### Finding the pressure that gives LaFeAsO (P4/nmm) a chosen mean nearest-neighbour distance

The pressure is varied until the mean nearest-neighbour distance of LaFeAsO (P4/nmm) comes to 2.3202 Å, within 0.0010 Å. The runs use WC in SIESTA 5.4.2. The search is limited to the settings 0, 2, 4 and 6 GPa, since runs are possible there and nowhere else.

The first run, at 0 GPa, gives 2.3431 Å. The current result is too high, and pressure usually brings the atoms closer together. The search therefore continues with 4 GPa, which gives 2.3270 Å. A straight line through the last two runs reaches the target at about 5.7 GPa. The nearest available setting is 6 GPa, which gives 2.3204 Å. This is within the tolerance. The search is complete.